**Pressure required for a target change in volume per atom of SrPbAsI (Pmm2)**

Target: a change in volume per atom of -4.256 % for SrPbAsI (Pmm2), within 0.300 %, set by pressure. Runs use LDA in GPAW. The choice of setting is restricted to 0.5, 1, 1.5 and 2 GPa.

Starting at 2 GPa gives -7.634 %.

Since the first run, at an extreme setting, came out too low, only the settings on one side remain. Setting 1.5 GPa follows and gives -5.938 %.

The last two runs, joined by a straight line, reach the target at about 1.00 GPa. The run at 1 GPa, the nearest setting, yields -4.153 %.

The target -4.256 % is met within the tolerance, which ends the search after three runs.